### The share of Sc replaced by Mg that gives Sc (hcp) a chosen density of states near the Fermi level

Task: find the share of Sc replaced by Mg at which the density of states near the Fermi level of Sc (hcp) reaches 0.406 states/eV per atom, within 0.070 states/eV per atom. Calculations with LDA in SIESTA answer this. All crystals were relaxed with PBEsol first. The available settings are 0, 25, 50, 75 and 100 %, and nothing in between can be run.

Run one: 50 %, giving 1.307 states/eV per atom. That is too high. One run cannot show which way to go, so a second one follows at 25 %. It gives 1.559 states/eV per atom. The result drifted from the target. Reversing to 100 % gives 0.406 states/eV per atom. That is within the tolerance of the target, so the search ends.